We sought to identify which of 11 point defects in crystals that contain selenium has a change in volume per atom of -2.4 %, to within 0.2 %, by calculating the change in volume per atom of one candidate at a time with rVV10 in the unnamed code.

For reference, the previously calculated distance to the site's neighbours of each candidate is given in the table.

| candidate | crystal structure | defect | mean distance to neighbours (Å) |
|---|---|---|---|
| SnSb4Se7 | P-3m1 | Br-doped, cell of 48 atoms | 3.167 |
| GeSe | Pnma | Rh-doped, cell of 32 atoms | 2.567 |
| WTeSe | P6_3mc | Cl-doped, cell of 24 atoms | 2.579 |
| Bi2Sb2Te3Se3 | R3m | 11.1% I | 3.257 |
| Ga3Se2S | P3m1 | Bi-doped, cell of 36 atoms | 2.707 |
| Mo4Te4Se3S | P3m1 | As-doped, cell of 36 atoms | 2.585 |
| Bi3SbTe5Se | Cm | Pb-doped, cell of 40 atoms | 3.235 |
| Sn2SeS | Pmn2_1 | 25% Al | 2.427 |
| NbWSeS3 | Cm | Te-doped, cell of 24 atoms | 2.794 |
| W2TeSe3 | Imm2 | V-doped, cell of 24 atoms | 2.538 |
| GeSb2Te2Se2 | R3m | 25% As | 2.793 |

The selection relied on a trend seen in earlier results for point defects in crystals that contain selenium, in which a larger distance to the site's neighbours usually accompanies a larger change in volume per atom. Br-doped SnSb4Se7 was calculated first, with a change in volume per atom of 1.2 %. To lower the value, a candidate with a smaller distance to the site's neighbours was selected. V-doped W2TeSe3, with 2.538 Å, gave -0.5 %. Since the value was too high, Sn2SeS with 25% Al was calculated next, its distance to the site's neighbours of 2.427 Å being smaller. The result was -2.5 %. As the value lies within the tolerance, this is the crystal sought, found after three runs.